## Tuning the minimum direct gap of GeS (Pnma) by number of layers

For GeS (Pnma), we need the number of layers at which its minimum direct gap comes to 2.6 eV within 0.1 eV. We find it with GLLB-SC runs in GPAW 26.7.0. Structural relaxation was done separately, with rev-vdW-DF2. Only the settings 1, 2, 3 and 4 layers are available for runs.

Starting at 1 layer, the calculation yields 3.1 eV. Since the opening run used a limiting setting and its value was too high, only one side is left to try. Running 3 layers next gives 2.4 eV. The results at 1 layer and 3 layers enclose the target, so 2 layers comes next and yields 2.6 eV. The target of 2.6 eV is thus met within the tolerance after three runs.